Using PBE in VASP, the density was calculated for one candidate at a time, to find which of 10 crystals that contain lutetium reaches 5.128 g/cm³, within 0.100 g/cm³. For each candidate the mean atomic mass is already known. It is listed here.

| candidate | structure | mean atomic mass (u) |
|---|---|---|
| LuAlCdC2 | P-4m2 | 67.68 |
| LuScSiGeO7 | P1 | 39.33 |
| RbLuO2 | R-3m | 73.11 |
| LuYGaN3 | Imm2 | 62.60 |
| LuS | NiAs type | 103.52 |
| Lu2O3 | R-3 | 79.59 |
| Lu2TaNbSi4O16 | P-4m2 | 41.34 |
| LaLuMgO4 | I4mm | 57.45 |
| LaLuSc2O6 | P-3m1 | 49.98 |
| LuInSn | Imma | 136.17 |

Earlier data on crystals that contain lutetium point the way here. Those with a higher mean atomic mass mostly show a higher density.

1. Starting with RbLuO2, the calculated density is 7.223 g/cm³.
2. That is too high, so a crystal with a lower mean atomic mass comes next: LuScSiGeO7, with a mean atomic mass of 39.33 u. It gives 5.131 g/cm³.

The search is finished: this is the crystal that was sought, found after two runs.